Among 10 films with (100) faces, we seek one whose density of states near the Fermi level is 0.670 states/eV per atom, to within 0.040 states/eV per atom. Each candidate is calculated in turn with PBEsol, using Quantum ESPRESSO 7.5.

The table below lists the mean nearest-neighbour distance of the candidates, as obtained in earlier calculations.

| candidate | crystal structure | film | mean nearest-neighbour distance (Å) |
|---|---|---|---|
| In2Hg(100) | I4/mmm | 3.4 Å | 2.955 |
| CoPdGe2(100) | Pmn2_1 | 10.2 Å | 2.345 |
| NaNiO2(100) | C2/m | 7.5 Å | 1.943 |
| TaWN2(100) | Pmn2_1 | 6.1 Å | 2.026 |
| Zr2Ti2NbN5(100) | C2/m | 13.4 Å | 2.078 |
| Co3Pd(100) | Imm2 | 5.1 Å | 2.384 |
| VRuO4(100) | Cmmm | 6.5 Å | 1.853 |
| Co2PtIr(100) | I-4m2 | 7.3 Å | 2.503 |
| SnPb(100) | Pmma | 11.8 Å | 2.891 |
| NiCu2Ag(100) | I-4m2 | 7.4 Å | 2.507 |

For films with (100) faces, earlier results indicate that the density of states near the Fermi level is mostly higher where the mean nearest-neighbour distance is larger. The choice of candidate is guided accordingly.

1. For VRuO4(100), the first candidate, the density of states near the Fermi level is found to be 0.468 states/eV per atom.
2. The result falls short of the target. We therefore turn to TaWN2(100), whose mean nearest-neighbour distance is larger at 2.026 Å, and obtain 0.341 states/eV per atom.
3. For TaWN2(100), the value moved away from the target rather than toward it. The mean nearest-neighbour distance is therefore not the only factor, and the search goes on. As the result is too low, we proceed to CoPdGe2(100), whose mean nearest-neighbour distance of 2.345 Å is larger. The calculation gives 0.494 states/eV per atom.
4. This is too low, so a crystal with a larger mean nearest-neighbour distance is taken next: NiCu2Ag(100), with a mean nearest-neighbour distance of 2.507 Å. It gives 0.639 states/eV per atom.

This meets the requirement, and the search is complete after four runs.